We look for a crystal among 10 crystals that contain phosphorus whose Young's modulus is 101.41 GPa, to within 3.00 GPa. Each candidate is calculated in turn, using RPBE in SIESTA.

The table below gives the mean nearest-neighbour distance of each candidate, taken from earlier calculations.

| candidate | mean nearest-neighbour distance (Å) |
|---|---|
| In2AsP (P3m1) | 2.6493 |
| AlGaInP3 (P3m1) | 2.4324 |
| In4AsP3 (P-43m) | 2.6309 |
| RbPb2PBr2 (P-6m2) | 3.2526 |
| YPbPS (P4/mmm) | 2.9375 |
| GaP (wurtzite) | 2.4160 |
| Al2PN (P3m1) | 2.0515 |
| In2AsP (P-4m2) | 2.6546 |
| B2PN (P3m1) | 1.7081 |
| In3AsP2 (Imm2) | 2.6333 |

Among crystals that contain phosphorus, a larger mean nearest-neighbour distance mostly goes with a lower Young's modulus. The search uses this rule to choose the next candidate.

The search begins with Al2PN, which gives a Young's modulus of 143.05 GPa.

The target is lower than this result. A candidate with a larger mean nearest-neighbour distance is therefore chosen. GaP, at 2.4160 Å, gives 116.78 GPa.

A straight line through the last two results puts the target at a mean nearest-neighbour distance of about 2.6293 Å. Of the crystals left, In4AsP3 comes nearest with 2.6309 Å, and it gives 74.08 GPa.

The target is estimated at a mean nearest-neighbour distance of about 2.4934 Å by a straight line through the last two points, and AlGaInP3, with 2.4324 Å, is the closest remaining choice. It gives 100.66 GPa.

This matches the target of 101.41 GPa within the tolerance. It is the crystal that was sought.